Screening crystals of space group Cmmm that contain silicon by transverse speed of sound

The task is to find, among 12 crystals of space group Cmmm that contain silicon, a crystal whose transverse speed of sound is 4.36 km/s within 0.06 km/s. The calculations use MACE-MPA-0 in MACE 0.3.16. They are done one candidate at a time. Earlier calculations give the volume per atom of each candidate. The table lists these values.

```
candidate    volume per atom (Å³)
SiGeSn2O8                  10.648
HfSiGe2O8                   9.923
Hf2SiGeO8                  10.672
ZrSi3O8                     9.232
ZrHfCo4Si4                 13.530
Si2GeSnO8                   9.539
Hf3TiSi4                   18.254
Mn3Co2NiSi6                13.219
TaW3Si8                    13.705
HfSiSn2O8                  11.373
TiWSi4                     13.434
ZrSiO4                     10.550
```

Among crystals of space group Cmmm that contain silicon, a larger volume per atom mostly goes with a lower transverse speed of sound. Earlier results show this. It guides which candidate to try next.

We start with HfSiGe2O8. The result is 4.49 km/s.

The last result is too high. So the next candidate has a larger volume per atom: ZrSiO4, at 10.550 Å³. It gives 4.93 km/s.

The rule of thumb does not hold for ZrSiO4. Its result moved away from the target. Clearly, the volume per atom is not the only factor. We are above the target. We pick a crystal with a larger volume per atom. That is HfSiSn2O8, with 11.373 Å³, and it gives 3.91 km/s.

Linear estimate from the last two results: volume per atom about 11.010 Å³. Closest remaining candidate Hf2SiGeO8 (10.672 Å³) gives 3.90 km/s.

This goes against the rule of thumb: Hf2SiGeO8 lies further from the target. The volume per atom alone does not decide the outcome. We go on. We are below the target. We pick a crystal with a smaller volume per atom. That is SiGeSn2O8, with 10.648 Å³, and it gives 4.38 km/s.

That crystal meets the target of 4.36 km/s. The search ends after five runs.